Calculations with PBEsol in GPAW are run on 10 crystals of space group I4_1/a, one after the other, until one has a band gap of 1.2 eV within 0.1 eV.

Earlier calculations give the mean nearest-neighbour distance for each candidate. These values are listed below.

| candidate | mean nearest-neighbour distance (Å) |
|---|---|
| In4Cu | 2.722 |
| VInO4 | 1.814 |
| ZnCu2O4 | 1.877 |
| GeSnO4 | 1.848 |
| Au2PbO4 | 2.112 |
| CaMoSe4 | 2.438 |
| SrMoO4 | 1.900 |
| MoPbO4 | 1.907 |
| ZnAu2O4 | 2.034 |
| CaMoS4 | 2.311 |

Among crystals of space group I4_1/a, earlier results link a larger mean nearest-neighbour distance to a smaller band gap in most cases. We use this to choose.

1. CaMoSe4 is calculated first. The band gap is 0.0 eV.
2. This is too low. A crystal with a smaller mean nearest-neighbour distance is next: Au2PbO4, with 2.112 Å. It gives 0.3 eV.
3. The value is below the target, so we pick a smaller mean nearest-neighbour distance. ZnCu2O4 has 1.877 Å and gives 0.6 eV.
4. The result falls short of the target. We move to VInO4, with a smaller mean nearest-neighbour distance of 1.814 Å, and get 1.6 eV.
5. Linear estimate: a mean nearest-neighbour distance of about 1.839 Å. Nearest candidate left: GeSnO4, with 1.848 Å. Result: 1.2 eV.

That is within the tolerance, so this crystal is the one sought. The search took five runs.